To find which of 11 crystals that contain nickel has a density of states near the Fermi level of 0.36 states/eV per atom within 0.05 states/eV per atom, candidates are calculated singly with PBE in FLEUR MaX-R8.1. Structures used here come from an earlier relaxation with LDA.

Below, each candidate is listed with its known mean atomic mass.

| candidate | structure | mean atomic mass (u) |
|---|---|---|
| CoNiSiGe | Pmn2_1 | 54.6 |
| MnAl2Ni | P4/mmm | 41.9 |
| NiPt | CsCl type | 126.9 |
| CoNi2Si6 | Immm | 38.3 |
| Al2CoNi | P4/mmm | 42.9 |
| NiCuRu2 | Cm | 81.1 |
| CoNiSiGe | Pmc2_1 | 54.6 |
| Fe2CoNi | P4/mmm | 57.3 |
| FeNi3 | Cu3Au type | 58.0 |
| Co2NiSi6 | Immm | 38.3 |
| NiPd | R-3m | 82.6 |

For crystals that contain nickel, earlier results link the mean atomic mass to the density of states near the Fermi level: where the mean atomic mass is higher, the density of states near the Fermi level is mostly higher. The choice of candidates follows this. The search starts with CoNi2Si6, which gives 0.13 states/eV per atom. Since the value is below the target, CoNiSiGe (Pmn2_1) is chosen for its higher mean atomic mass of 54.6 u. Its result is 0.35 states/eV per atom. This crystal satisfies the target, and no further candidates are needed.